Using PBE in VASP, we search for the biaxial strain in the (001) plane at which the volume per atom of FeCo2SnC (P4/mmm) equals 11.522 Å³ to within 0.020 Å³. In answering this, we are restricted to the settings at which a run can be made, namely -0.75, 0, +0.75 and +1.5 %.

Starting at 0 %, we obtain 11.427 Å³.
To correct a value that is too low, we use the fact that stretching a crystal usually gives it more volume. It points to +1.5 % as the next setting, for which we find 11.639 Å³.
The straight line through the two most recent runs crosses the target at about +0.67 %. Taking the closest available setting, +0.75 %, we find 11.532 Å³.
Since this is within the tolerance of the target, the search ends at this point.